## Matching a desired density within crystals with the rock-salt structure

This study searches 8 crystals with the rock-salt structure for a density of 12.36 g/cm³ within 0.05 g/cm³. Each candidate is evaluated in turn with rVV10 as implemented in VASP 6.6.1. The table below lists the previously known mean atomic mass of each candidate.

| candidate | mean atomic mass (u) |
|---|---|
| ZrC | 51.62 |
| LaN | 76.46 |
| HfC | 95.25 |
| SnO | 67.35 |
| TiC | 29.94 |
| NiO | 37.35 |
| GeSe | 75.80 |
| VC | 31.48 |

The choice of candidates is guided by the observation, from earlier results for crystals with the rock-salt structure, that a higher mean atomic mass tends to coincide with a higher density.

For the first candidate, NiO, the calculated density is 6.50 g/cm³. With the value too low, a higher mean atomic mass is sought, and HfC (95.25 u) is selected. It returns 12.36 g/cm³. The target is reproduced within the tolerance, and this crystal is accordingly selected.